The goal is a band gap of 2.06 eV for C (diamond), with a tolerance of 0.02 eV. We vary the thickness of a hydrogen-capped film with (110) faces and calculate each case with PBEsol in VASP 6.6.1. Not every setting can be computed. The runs are limited to 5, 10.1, 15.1 and 20.1 Å.

The search begins at 10.1 Å, and this run gives 2.12 eV.

We are above the target so far. To learn which way to go, we calculate at 15.1 Å as well, which gives 2.05 eV.

That value is near enough to the target, so we stop after two runs.